The search covers 14 crystals that contain tin, of which one with a band gap of 4.85 eV, to within 0.20 eV, is required. Each candidate is calculated individually with mBJ in VASP 6.6.1. The geometries were not optimised in this step, having previously been relaxed with PBEsol. For each candidate, the mean atomic mass is already available and is listed below.

```
candidate           mean atomic mass (u)
Sr2HfSnO6 (P4/mmm)                 56.84
SnSiO4 (F-43m)                     35.13
MgSnO3 (R3m)                       38.20
MgCu2SnSe4 (I-42m)                 73.25
CaCu2SnSe4 (I-42m)                 75.22
ZrHf4SnO12 (I222)                  61.99
Mg2Zn4CdSnO8 (P1)                  41.83
HfSnPb4Sb2O13 (Cm)                 75.12
Sc2Sn2Te4Se (Cm)                  101.86
Cd2SnO4 (Imma)                     58.22
GeSnSe3S (P1)                      76.72
Sr2ZrSnO6 (P4/mmm)                 48.12
SiGeSn2O8 (C2)                     38.84
ZrSn3O8 (P2)                       47.95
```

The choice is guided by a trend in earlier results for crystals that contain tin: those with a higher mean atomic mass mostly show a smaller band gap. The search begins with Sr2HfSnO6, whose band gap is calculated to be 4.36 eV. The result lies below the target. A candidate with a lower mean atomic mass is therefore selected, namely Sr2ZrSnO6, at 48.12 u, and its calculation yields 4.85 eV. This crystal is therefore the one sought, and the search ends.